## Identifying a crystal with the target minimum direct gap among crystals that contain gallium

The aim is to find, among 11 crystals that contain gallium, a crystal whose minimum direct gap is within 0.100 eV of 3.803 eV. Each candidate is calculated in turn with vdW-DF-cx in VASP. Structural relaxation was carried out beforehand with PBEsol.

Each candidate's mean atomic mass, already known, is listed in the table.

```
candidate,structure,mean atomic mass (u)
GaCu2BSe4,I-4,65.4
GaIn3P4,Cm,67.3
Al2GaN3,Immm,27.6
GaAlN2,R3m,31.2
ScGaO3,P6_3/mmc,32.5
Sc2GaN3,Immm,33.6
GaCu2BTe4,I-4,89.8
GaIn2N3,Immm,56.9
Sc3GaP4,Cm,41.1
RbGaH4,I-4m2,26.5
Ga3Fe,P4_2/mnm,66.3
```

The choice uses the trend found earlier for crystals that contain gallium: a higher mean atomic mass mostly comes with a smaller minimum direct gap.

For the first candidate, GaCu2BTe4, the minimum direct gap is 0.937 eV.

The value falls short of the target, so Sc3GaP4, with a lower mean atomic mass of 41.1 u, comes next and gives 1.443 eV.

Too low. The next candidate has a lower mean atomic mass: RbGaH4, at 26.5 u, gives 3.869 eV.

This is the crystal sought, and the search ends.